Using PBE+D3(BJ) in GPAW 26.7.0, candidates among 13 crystals of space group P2 are calculated one by one until one has a band gap within 0.090 eV of 0.523 eV.

Known mean nearest-neighbour distances of the candidates, from earlier calculations, are listed below.

| candidate | mean nearest-neighbour distance (Å) |
|---|---|
| ZrSnCl8 | 2.3959 |
| ZrTiCl8 | 2.3253 |
| HfSnI8 | 2.7974 |
| HfTiCl8 | 2.3225 |
| TaAlCl8 | 2.2211 |
| HfSnCl8 | 2.3930 |
| TaAsCl8 | 2.3165 |
| YTaBr8 | 2.5533 |
| HfTiI8 | 2.7129 |
| YTaBr4Cl4 | 2.4692 |
| TeSe5 | 2.4894 |
| TeSe | 2.6080 |
| ZrTiI8 | 2.7179 |

Among crystals of space group P2, a larger mean nearest-neighbour distance has mostly gone with a smaller band gap in earlier results, so the search uses this as a guide.

Starting with ZrSnCl8, the result is 2.404 eV. The result lies above the target, so ZrTiI8, whose mean nearest-neighbour distance is larger at 2.7179 Å, is tried. It gives 1.022 eV. Too high. Next is HfSnI8, chosen for its larger mean nearest-neighbour distance of 2.7974 Å, and it gives 0.503 eV. The search therefore ends here, after three runs, with the crystal that reaches 0.523 eV.